Searching point defects in crystals that contain tantalum for a given change in volume per atom

The question is which of 13 point defects in crystals that contain tantalum has a change in volume per atom of -0.616 %, within 0.100 %. To answer it, the change in volume per atom is calculated with SevenNet-0+D3(BJ) in SevenNet, one candidate after the other. For each candidate, the distance to the site's neighbours is already available from earlier calculations.

```
candidate	crystal structure	defect	mean distance to neighbours (Å)
ScTa2AlO8	Imm2	F-doped, cell of 36 atoms	2.182
LuTa2InO8	P2	Hf-doped, cell of 48 atoms	2.106
TaGaO4	P2/c	12.5% S	2.375
Ta2PdBr3N3	Cm	Te-doped, cell of 27 atoms	2.810
Ta2O5	Cmmm	Ti-doped, cell of 28 atoms	1.991
LiTaO3	R3c	Zr-doped, cell of 40 atoms	2.101
Li2TaNbO6	R3	Ti-doped, cell of 40 atoms	1.994
TaNb2N3	Cm	Hf-doped, cell of 36 atoms	2.235
NaLiTaNbO6	R3	Pb-doped, cell of 40 atoms	2.557
K2TaNbO6	R3m	Zr-doped, cell of 40 atoms	2.103
YScTa2O8	P2	Zr-doped, cell of 48 atoms	2.152
TaNbO5	Pm	F-doped, cell of 28 atoms	2.045
Sc2TaNbO8	P2	Y-doped, cell of 24 atoms	2.253
```

For point defects in crystals that contain tantalum, earlier results suggest that the distance to the site's neighbours and the change in volume per atom tend to rise together. Candidates with a larger distance to the site's neighbours are therefore expected to have a larger change in volume per atom.

For F-doped ScTa2AlO8, the first candidate, the calculated change in volume per atom is 0.131 %. The result lies above the target. The next candidate therefore has a smaller distance to the site's neighbours: Hf-doped LuTa2InO8, at 2.106 Å, which gives -0.536 %. The result is close enough to -0.616 %, so this crystal is the one the search was looking for.